The question here is which strain along [100] under uniaxial stress brings the mean nearest-neighbour distance of Si7Ge3 (Cm) to 2.3750 Å, within 0.0008 Å. We answer it with Tersoff calculations in LAMMPS 22 Jul 2025. The possible settings are -1.2, 0, +1.2 and +2.4 %. Runs at other values are not an option.

We start at 0 % and get 2.3674 Å. With the current value too low, we can use a simple physical fact. Stretching a crystal usually moves its atoms apart. Following this, the search moves to +1.2 % and obtains 2.3733 Å. That step went the right way but not far enough, so the next run is at +2.4 %, further on. It gives 2.3773 Å. No setting hits the target. The target of 2.3750 Å lies between the results for +1.2 % and +2.4 %, two neighbouring settings, yet neither comes within the tolerance. The closest is +1.2 %, at 2.3733 Å. A straight line between the two results would reach the target at about +1.7 %.